**Selection by minimum direct gap from crystals that contain aluminium**

Candidates are taken from 15 crystals that contain aluminium and calculated one by one with VASP at the r2SCAN level, until one has a minimum direct gap within 0.100 eV of 1.213 eV. The candidates and their known mean atomic mass:

```
candidate,structure,mean atomic mass (u)
Al4As2PN,I-4,38
Sc2AlIn3N6,Amm2,45
Al3BN4,Pmm2,18
AlCuSeS,Cc,50
AlIn2BN4,I-4,40
Al6AsP5,C222,33
AlGaIn2N4,I-4,48
AlGa4As5,Cm,68
Al5In3As8,P3m1,67
ScAlInN3,Imm2,38
Al5GaN6,P31m,24
Zn3Al2S6,R3,40
LaSc2AlO6,Pmn2_1,35
Al4B3As6N,R3m,43
TaAlAgIr,F-43m,127
```

Trend used for selection, valid for crystals that contain aluminium: a higher mean atomic mass usually goes with a smaller minimum direct gap, according to earlier results.

LaSc2AlO6 is calculated first. Result: 4.138 eV. Above target. A candidate with a higher mean atomic mass is taken: TaAlAgIr, mean atomic mass = 127 u, giving 1.091 eV. Below target. A candidate with a lower mean atomic mass is taken: AlGa4As5, mean atomic mass = 68 u, giving 1.247 eV. This is the crystal being searched for, and the search ends.